## Adjustment of share of Ga replaced by Al to obtain a given volume per atom in GaP (zinc blende)

The search described here concerns the share of Ga replaced by Al at which the volume per atom of GaP (zinc blende) attains 20.570 Å³, allowing a deviation of 0.010 Å³. It relies on calculations with MS2, run in GPAW. The set of permitted settings comprises 0, 25, 50, 75 and 100 % and nothing beyond these.

The starting point is 25 %, which gives 20.661 Å³. As the value is too high and the direction of change is not yet known, a second run at 50 % is performed, with a result of 20.612 Å³.

The last two runs, joined by a straight line, indicate the target at roughly 71 %. The closest setting that can be used is 75 %, where the result is 20.565 Å³. The run at 75 %, giving 20.565 Å³, satisfies the target of 20.570 Å³ after three runs.